We search 12 crystals that contain molybdenum for one with a formation energy of -1.039 eV/atom, within 0.040 eV/atom, and calculate each candidate in turn with PET-OMat-S in UPET 0.3.1. Previous calculations supply the mean nearest-neighbour distance for all candidates. We list them here.

| candidate | structure | mean nearest-neighbour distance (Å) |
|---|---|---|
| CoNiMo2 | Pmmm | 2.61 |
| W7MoN8 | Imm2 | 2.17 |
| HfMoN2 | P3m1 | 2.23 |
| Nb2VMoSi8 | P4/mmm | 2.61 |
| TiTaMoP3 | P3m1 | 2.50 |
| AlCo2Mo | Cmmm | 2.56 |
| Ti3Ru2Mo | P4/mmm | 2.68 |
| ZrFe3Mo3Sn6 | Cmm2 | 2.78 |
| MnMoP2 | P-3m1 | 2.36 |
| TiMo | Cmmm | 2.66 |
| Hf3MoN2 | Amm2 | 2.14 |
| W3MoSi8 | Immm | 2.61 |

Earlier results for crystals that contain molybdenum show that those with a larger mean nearest-neighbour distance mostly have a higher formation energy. We use this to guide the choice.

We start with TiMo, which gives -0.076 eV/atom. Since the value is too high, we try Hf3MoN2, which has a smaller mean nearest-neighbour distance (2.14 Å). It gives -1.050 eV/atom. This crystal matches the target of -1.039 eV/atom, and the search ends.